At what strain along [001] under uniaxial stress does MgO (rock salt) reach a band gap of 4.62 eV, within 0.01 eV? I worked it out with PBEsol calculations in GPAW 26.7.0. Keep in mind that I can only compute at -1, 0, +1 and +2 %.

First I tried +1 %. That gives 4.55 eV.

That falls short of the target. With only one run the direction is unknown, so I checked 0 %, which gives 4.62 eV.

Since this is within the tolerance, I ended the search here.